To find a density of 6.77 g/cm³, within 0.20 g/cm³, among 10 crystals that contain oxygen, we evaluate the candidates one at a time with r2SCAN+rVV10 in VASP 6.6.1.

For every candidate, the mean atomic mass is available beforehand and appears in the table below.

| candidate | structure | mean atomic mass (u) |
|---|---|---|
| GePb5O8 | P-1 | 88 |
| Zr2HfTiO8 | I-42m | 45 |
| Sc2PbB2O7 | R32 | 36 |
| AlInO3 | R3m | 38 |
| SrLi2Ta2O7 | I4/mmm | 48 |
| NiH2O2 | P-3m1 | 19 |
| Ge3Sn5O8 | Cm | 59 |
| TaPb2BiO6 | Pmm2 | 90 |
| Sn3PbO4 | Cm | 78 |
| PbTiO3 | P4mm | 61 |

The search draws on a trend among crystals that contain oxygen: in earlier results, those with a higher mean atomic mass mostly show a higher density.

The first candidate is Sn3PbO4, and its density is 7.31 g/cm³. Too high, so we pick a crystal with a lower mean atomic mass. The choice is PbTiO3, at 61 u, which gives 8.03 g/cm³. The calculation for PbTiO3 departs from the target instead of approaching it. Other factors besides the mean atomic mass clearly play a part, and the search proceeds. To bring the result down, the next candidate is Zr2HfTiO8, whose mean atomic mass of 45 u is lower. It gives 6.82 g/cm³. This meets the target of 6.77 g/cm³, so this crystal is the one sought.